The goal is to find, among 9 films that contain cobalt, a crystal with a maximum atomic spin moment of 2.04 μB. A deviation of 0.10 μB is accepted. The maximum atomic spin moment of each candidate is computed separately with LDA in VASP 6.6.1. The crystal structures were relaxed beforehand with PBE.

The density of states near the Fermi level of each candidate is known from earlier calculations. The values are listed below.

| candidate | crystal structure | film | DOS within 0.2 eV of the Fermi level (states/eV per atom) |
|---|---|---|---|
| FeCoNi2B2(110) | Fmm2 | 7.3 Å | 1.0 |
| Co2Rh3Ir(100) | – | 13 Å, Co at the surface | 1.5 |
| Fe3Co2(0001) | – | 8 Å, Co at the surface | 1.0 |
| FeCoB2(010) | Pmc2_1 | 11.8 Å | 0.8 |
| Al2CoNi(110) | P4/mmm | 10.2 Å | 0.6 |
| CoRh(11-20) | WC type | 8.0 Å | 1.8 |
| Fe3Co(010) | Cmmm | 8.1 Å | 1.1 |
| ScTaFeCo(110) | P4mm | 8.7 Å | 0.8 |
| LaCoSi(100) | P4/nmm | 10.1 Å | 0.6 |

Earlier results indicate a rule for films that contain cobalt. Those with a higher density of states near the Fermi level mostly show a larger maximum atomic spin moment. The search relies on this rule.

1. We start with Co2Rh3Ir(100). The calculation gives 1.81 μB.
2. Too low, so we move to a higher density of states near the Fermi level. The candidate is CoRh(11-20), at 1.8 states/eV per atom. The calculation yields 1.94 μB.

This crystal meets the requirement. The search ends after two runs.